### Finding the biaxial strain in the (0001) plane that gives CoCl2 (R-3m) a chosen mean nearest-neighbour distance

At which biaxial strain in the (0001) plane does the mean nearest-neighbour distance of CoCl2 (R-3m) reach 2.409 Å, within 0.001 Å? Calculations with rev-vdW-DF2 in VASP answer this. Calculations are available only at the following settings: -2.25, -1.5, -0.75 and 0 %.

The first run, at −2.25 %, gives 2.397 Å.
The value so far is too low. Since stretching a crystal usually moves its atoms apart, the next setting should lie on the side this indicates, so we try −0.75 %. It gives 2.409 Å.
This lies close enough to the target, and we stop here.